The question is at which share of As replaced by Sn the lattice parameter a of KHgAs (P6_3/mmc) reaches 4.5338 Å, within 0.0020 Å. We answer it with PBEsol calculations in the unnamed plane-wave code. Keep in mind that the calculations are available at 0, 5.56, 12.5 and 25 % and at no other settings.

At 0 %, the result is 4.5235 Å. We began at the edge of the range of settings, and the value fell short. The search can only continue on the remaining side, and the next candidate is 12.5 %, giving 4.5468 Å. A linear estimate from the last two runs puts the target near 5.5 %. We run at 5.56 %, the closest available setting, and get 4.5341 Å. This falls inside the tolerance, so no further runs are needed. In total the search took three runs.